Which share of P replaced by C yields the wanted maximum zone-centre vibration frequency in MoP (WC type)

At what share of P replaced by C does the maximum zone-centre vibration frequency of MoP (WC type) reach 593 cm⁻¹, within 9 cm⁻¹? Calculations with PET-OMAD-S in UPET 0.3.1 answer this. Runs are possible only at 0, 33.3, 66.7 and 100 %.

The first setting tried is 66.7 %. It yields 527 cm⁻¹. The result lies below the target. Which way to move is not yet clear, so a second run follows at 100 %. It gives 590 cm⁻¹. This meets the target, 593 cm⁻¹, within the tolerance. The search took two runs.